## Tuning the lattice parameter a of Rh3Mo2 (P-3m1) by pressure

The pressure giving a lattice parameter a of 2.684 Å ± 0.003 Å for Rh3Mo2 (P-3m1) is sought. Runs are made with PBEsol in VASP. The available settings are limited to 0, 5, 10, 15 and 20 GPa.

The first run is made at 0 GPa. Result: 2.714 Å. Because pressure usually shortens the lattice parameters, and the value obtained so far is too high, the search was moved to 10 GPa. This run gave 2.684 Å. This meets the target of 2.684 Å within the tolerance. No further runs were made.